The question was which of 10 crystals of space group Cc that contain sulfur had a bulk modulus of 18.76 GPa, within 0.60 GPa. The bulk modulus was calculated for one candidate at a time with MACE-MPA-0 in MACE 0.3.16.

Earlier calculations had provided the mean nearest-neighbour distance for every candidate. These values are given in the following table.

```
candidate    mean nearest-neighbour distance (Å)
GaCuHg2Se3S                                 2.45
Zn4GeS6                                     2.30
SiGeCSO                                     1.82
MgAgAsS3                                    2.38
Si2CSO                                      1.79
CuAgAsS3                                    2.32
ScBSO2                                      1.62
KFeSeS                                      2.46
MnAgAsS3                                    2.36
Ge2CSO                                      1.92
```

Among crystals of space group Cc that contain sulfur, earlier results had shown that a larger mean nearest-neighbour distance was mostly accompanied by a lower bulk modulus. I used this to choose the next candidate.

The calculation for MgAgAsS3, the first candidate, gave 34.81 GPa. To bring the value down, the search moved to a larger mean nearest-neighbour distance: KFeSeS, with 2.46 Å, gave 18.61 GPa. With this result the crystal being looked for had been found, after two runs.